Which of 10 films that contain silicon has a work function of 4.055 eV, within 0.030 eV? The work function is calculated for one candidate at a time with r2SCAN in VASP. For each candidate, the mean nearest-neighbour distance is known from earlier calculations. The values follow.

```
candidate       crystal structure    film  mean nearest-neighbour distance (Å)
TiCoSiGe(100)              Pmn2_1   7.6 Å                               2.3693
HfSi(001)                    Pnma  10.4 Å                               2.5491
NiRuSi(10-10)               P-62m  17.3 Å                               2.3977
ZrTiSi3Ge(100)                 C2   4.3 Å                               2.4843
HfCoNiSi2(100)             P4/nmm   5.5 Å                               2.3045
SiC(100)                     C2/m   5.0 Å                               1.6876
HfTiSi3Ge(100)                 C2   4.3 Å                               2.4759
Si3C(110)                    Imm2   6.5 Å                               1.8576
Cd3Os4Si3(100)               C2/m  21.0 Å                               2.5125
Mg2Si(311)           antifluorite   5.7 Å                               2.5221
```

Within films that contain silicon, the work function is mostly smaller where the mean nearest-neighbour distance is larger. Earlier results show this trend. It guides which candidate comes next.

The search starts with Si3C(110). The result is 4.715 eV. Too high. TiCoSiGe(100) is chosen next for its larger mean nearest-neighbour distance of 2.3693 Å. The result is 4.543 eV. The result is above the target. The next candidate should have a larger mean nearest-neighbour distance. HfSi(001), at 2.5491 Å, gives 4.075 eV. The search ends with this crystal, after three runs. Its result is within the tolerance.